The aim here is to find the pressure at which Si7Ge2C5 (R3m) attains a mean nearest-neighbour distance of 1.9380 Å, to within 0.0008 Å. The mean nearest-neighbour distance is computed with LDA in the unnamed code. Calculations are available only at the following settings: 0, 1, 2 and 4 GPa.

The search opens with a run at 1 GPa, which gives 1.9424 Å. The current value is too high, and the physics offers a clear guide here: pressure usually brings the atoms closer together. Following this, the search turns to 4 GPa, where the value is 1.9309 Å. The last two runs, joined by a straight line, point to roughly 2.1 GPa. At 2 GPa, the closest setting available, the value is 1.9384 Å. With the result now inside the tolerance, the search ends. It required three runs in all.

All runs mentioned in this section appear in the table below, listed chronologically.

```
pressure (GPa)  mean nearest-neighbour distance (Å)
1                                            1.9424
4                                            1.9309
2                                            1.9384
```